**Tuning WSe2 (P6_3/mmc) to a chosen minimum direct gap by varying the biaxial strain in the (0001) plane**

We want to find the biaxial strain in the (0001) plane that brings the minimum direct gap of WSe2 (P6_3/mmc) to 2.651 eV, give or take 0.020 eV, using PBE0 in PySCF. All calculations start from structures relaxed earlier with rev-vdW-DF2. Runs can be done at -0.75, 0, +0.75 and +1.5 %, but not at any setting in between or beyond.

The search begins at 0 %, with a result of 2.854 eV. That is too high, and one run does not show which way to go, so a second run is made at +1.5 %. It gives 2.648 eV. This lies within the tolerance, and we stop here after two runs. For exactly 2.651 eV, interpolation between the runs gives a setting of about +1.478 %.